The question to be answered is which of 11 crystals of space group P-3m1 has a mean nearest-neighbour distance of 2.93 Å, within 0.03 Å. The mean nearest-neighbour distance is calculated for one candidate at a time with PET-MAD-S 1.6 in UPET. For all candidates, the mean atomic mass is known in advance. The values are as follows.

| candidate | mean atomic mass (u) |
|---|---|
| Sn2PbS3 | 90.13 |
| K2GeF6 | 29.42 |
| GaInAg2O4 | 58.03 |
| Ba2NbSbSe6 | 96.32 |
| Ga3Te2S | 82.74 |
| MgCd2Ag3 | 95.46 |
| Nb2SnO6 | 44.50 |
| GaAg9Sn2 | 106.50 |
| SiSn | 73.40 |
| NbGaC2 | 46.66 |
| K3MgCd2F9 | 35.83 |

Earlier results for crystals of space group P-3m1 show a tendency for a higher mean atomic mass to go with a larger mean nearest-neighbour distance, and this tendency guides the search.

A first calculation is made for NbGaC2, giving 2.08 Å.

The value lies below the target. A candidate with a higher mean atomic mass is therefore needed, and GaAg9Sn2, with 106.50 u, is calculated, giving 2.92 Å.

Since the target of 2.93 Å is met within the tolerance, this crystal is taken as the answer.